**Finding the pressure at which Sr4ScNbSe8 (C2/m) reaches a given density**

We searched for the pressure that brings the density of Sr4ScNbSe8 (C2/m) to 5.002 g/cm³ within 0.030 g/cm³, using PBE in GPAW 26.7.0. Runs are available only at 0, 2, 4 and 6 GPa.

The run at 6 GPa comes first and gives 5.058 g/cm³.

So far the result is too high, and pressure raises the density. The search therefore moves to 4 GPa, with 4.905 g/cm³. No setting meets the target. 4 GPa and 6 GPa are neighbouring settings whose results bracket 5.002 g/cm³, but neither is within tolerance. The closest is 6 GPa, with 5.058 g/cm³, and a straight line between the two reaches the target at about 5.3 GPa.